## Finding a crystal with a given maximum zone-centre phonon frequency without LO shift among crystals that contain ruthenium

Among 10 crystals that contain ruthenium, which one has a maximum zone-centre phonon frequency without LO shift close to 429.09 cm⁻¹? We accept anything within 20.00 cm⁻¹. Each run is a PET-OMat-S calculation in UPET 0.3.1. Each candidate comes with a known mean atomic mass. The table shows these values.

| candidate | structure | mean atomic mass (u) |
|---|---|---|
| NbVRu2O8 | Pm | 39 |
| CuRuTeSe | R3m | 93 |
| V2IrRuO6 | R3 | 49 |
| TiNiIrRu | P4mm | 100 |
| Co3RuSi8 | C2/m | 42 |
| ZrRuC | P-62m | 68 |
| SrCaHfRuO6 | F-43m | 50 |
| Co2Rh2Ru | I4/mmm | 85 |
| Fe2PdRu | Pmmm | 80 |
| TiRuBi2O6 | R-3 | 66 |

Earlier results for crystals that contain ruthenium show a trend. Those with a higher mean atomic mass mostly have a lower maximum zone-centre phonon frequency without LO shift. We use this to guide the choice.

1. The first candidate is NbVRu2O8. Its maximum zone-centre phonon frequency without LO shift comes out at 708.07 cm⁻¹.
2. That is too high. So we want a crystal whose mean atomic mass is higher. We take TiRuBi2O6, with a mean atomic mass of 66 u. It gives 628.54 cm⁻¹.
3. Too high. We move to Fe2PdRu, whose mean atomic mass is higher at 80 u. That gives 224.45 cm⁻¹.
4. Draw a straight line through the last two results. It puts the target at a mean atomic mass of about 73 u. Of the crystals left, ZrRuC comes nearest, at 68 u. It gives 420.13 cm⁻¹.

This meets 429.09 cm⁻¹ within the tolerance. So the search has found its crystal.